The aim is to find the strain along [110] under uniaxial stress at which the mean nearest-neighbour distance of CaTi2PbO6 (P4mm) reaches 2.000 Å, within 0.001 Å. Calculations with PBEsol in VASP 6.6.1 are used to answer this. Calculations are available only at the settings -2.4, -1.2, 0, +1.2 and +2.4 %.

A first calculation at 0 % gives a value of 1.994 Å. At this stage the value was too low. It is known that stretching a crystal usually moves its atoms apart. The search therefore turned to +2.4 %, and the result was 2.006 Å. From the last two runs, a linear estimate puts the target at roughly +1.2 %. At +1.2 %, the nearest setting available, the result is 2.001 Å. The result falls within the tolerance, which ends the search after three runs.